For La2TiFeO6 (R-3), the biaxial strain in the (0001) plane was sought at which the density equalled 6.555 g/cm³ to within 0.010 g/cm³. The runs used PBEsol in VASP. The set of settings at which runs could be made was restricted to -2, -1, 0, +1 and +2 %.

The first run, at -2 %, gave 6.738 g/cm³. The run left the value too high. As stretching a crystal usually lowers its density, the setting was moved to -1 %, and the result was 6.675 g/cm³. A straight line through the last two runs reached the target at about +0.9 %. The nearest setting available was +1 %, which gave 6.549 g/cm³. The result lay close enough to the target of 6.555 g/cm³, so the search stopped here.